The mean nearest-neighbour distance of ReWO6 (single layer) as a function of the biaxial strain in its plane

To determine the biaxial strain in its plane at which ReWO6 (single layer) attains a mean nearest-neighbour distance of 1.854 Å, within 0.002 Å, a series of PBE calculations was carried out in VASP 6.6.1. Calculations are available only at 0, +1.2, +2.4 and +4.8 %, so the search is confined to these settings.

A first run at 0 % produces 1.820 Å.

Because stretching a crystal usually moves its atoms apart, a result that is too low points to the side of the range where +1.2 % lies, and the run at that setting gave 1.828 Å.

According to a linear estimate from the last two runs, the target lies near +5.1 %. At +4.8 %, the nearest setting available, the calculation yields 1.855 Å.

This is close enough to the target of 1.854 Å, and the search ended after three runs.